Target: a mean nearest-neighbour distance of 2.59 Å, with a tolerance of 0.03 Å. Candidates: 12 crystals that contain zinc. Each is calculated in turn with PBEsol in the unnamed code. The mean atomic masses of all candidates are available beforehand and listed here:

<table>
<tr><th>candidate</th><th>mean atomic mass (u)</th></tr>
<tr><td>ZnAl2Te4 (P-42m)</td><td>90.0</td></tr>
<tr><td>MgZn5Te6 (P-31m)</td><td>93.1</td></tr>
<tr><td>ZnCdSn2As2P2 (P1)</td><td>78.4</td></tr>
<tr><td>ZnSiN2 (R3m)</td><td>30.4</td></tr>
<tr><td>Zn2Si (cubic Laves)</td><td>52.9</td></tr>
<tr><td>Zn2CdHgSe4 (Pm)</td><td>95.0</td></tr>
<tr><td>Zn3P2 (Ia-3)</td><td>51.6</td></tr>
<tr><td>ZnCd3Hg2Te6 (P3m1)</td><td>130.8</td></tr>
<tr><td>TaZn2N3 (C2/m)</td><td>59.0</td></tr>
<tr><td>Zn3AgPt4 (I4/mmm)</td><td>135.5</td></tr>
<tr><td>ScZnAu (Cmcm)</td><td>102.4</td></tr>
<tr><td>ZnCuAgPt (Pmm2)</td><td>108.0</td></tr>
</table>

Among crystals that contain zinc, a higher mean atomic mass has mostly gone with a larger mean nearest-neighbour distance in earlier results, and this guides which candidate we try.

For Zn2CdHgSe4, the first crystal calculated, the mean nearest-neighbour distance is 2.49 Å.

Because the result is too low, ZnCuAgPt is calculated next. Its mean atomic mass of 108.0 u is higher, and it yields 2.59 Å.

That matches the target within the tolerance. This crystal is the one we were looking for.